## Which of the single layers that contain oxygen meets a set ionisation energy

Target: an ionisation energy of 5.320 eV, within 0.300 eV, from a pool of 11 single layers that contain oxygen. Each run covers one candidate, using HSE06 in VASP. All crystal structures used here come from an earlier relaxation with r2SCAN. For each candidate, the band gap from earlier calculations is as follows.

```
candidate  band gap (eV)
K2O                  1.3
PtO2                 3.4
GeO                  3.3
PbO                  3.5
Tl2O                 1.5
CrClO                3.4
ZrO2                 6.1
GeSnO4               4.6
SnO2                 4.4
Cs2O                 1.3
MgO                  4.3
```

For single layers that contain oxygen, earlier results mostly pair a larger band gap with a higher ionisation energy. Candidates are picked with this in mind. First up is SnO2: 9.586 eV. Above target, so we choose a smaller band gap. Tl2O (1.5 eV) gives 5.181 eV. With this result, the crystal that was looked for is found after two runs.